The task is to find, among 8 sheets that contain aluminium, a crystal whose band gap is 1.70 eV, allowing a deviation of 0.10 eV. We calculate the candidates one after another with PBE in VASP 6.6.1. Before we begin, it is helpful to see the mean nearest-neighbour distance of each candidate. The values in the table come from earlier calculations.

| candidate | mean nearest-neighbour distance (Å) |
|---|---|
| Al6Te3SeS2 | 2.48 |
| AlInTe2S | 2.73 |
| Al4GaInSe6 | 2.47 |
| AlP | 2.27 |
| LiAlBr4 | 2.54 |
| LiAlCl4 | 2.35 |
| AlSb | 2.57 |
| LiAlI4 | 2.79 |

Among sheets that contain aluminium, a larger mean nearest-neighbour distance has mostly gone together with a smaller band gap in earlier results. This helps us decide which candidate to try next.

For the first run we choose LiAlCl4, and obtain 4.60 eV. We are above the target, so we look for a larger mean nearest-neighbour distance. The choice falls on AlInTe2S, with 2.73 Å, which gives 0.00 eV. A linear estimate from the last two results suggests a mean nearest-neighbour distance of roughly 2.59 Å. Among those left, AlSb is the nearest, at 2.57 Å. Its result is 0.59 eV. We are below the target, so we look for a smaller mean nearest-neighbour distance. The choice falls on Al6Te3SeS2, with 2.48 Å, which gives 1.65 eV. This crystal meets the target within the tolerance, which concludes the search.